The target is a lattice thermal conductivity at 300 K of 2.2 W/(m K) for ZnTe (zinc blende), within 0.2 W/(m K). I varied the share of Zn replaced by Hg and calculated each setting with PET-OMAD-S in UPET 0.3.1. The settings available to me are 0, 25, 50 and 75 %, and nothing in between.

At 50 %, the first result is 1.6 W/(m K). That is too low. One run doesn't show which way to go, so I made a second one at 0 %. It gives 27.3 W/(m K). The results at 0 % and 50 % bracket the target. The next run was at 25 %, in between, and gives 2.7 W/(m K). Between the neighbouring settings 25 % and 50 %, the result passes through 2.2 W/(m K). Neither of them lands within the tolerance, though. 25 % comes closest, with 2.7 W/(m K). If the result changed linearly between them, the target would sit at roughly 36 %.